To find the biaxial strain in the (0001) plane that gives Al2Ga2In3As7 (R3m) a strain normal to the plane of -0.519 % within 0.050 %, I ran PBEsol calculations in VASP. The available settings for runs are -1, -0.5, +0.5 and +1 %, and no others.

The first setting is -1 %. The result is 0.553 %. The value so far is too high. Since a crystal that is stretched in a plane usually gets thinner across it, the next run was -0.5 %, which gave 0.279 %. The linear estimate from the last two runs is about +0.96 %. The closest setting available is +1 %, giving -0.536 %. That is within the tolerance of the target, so the search ends here.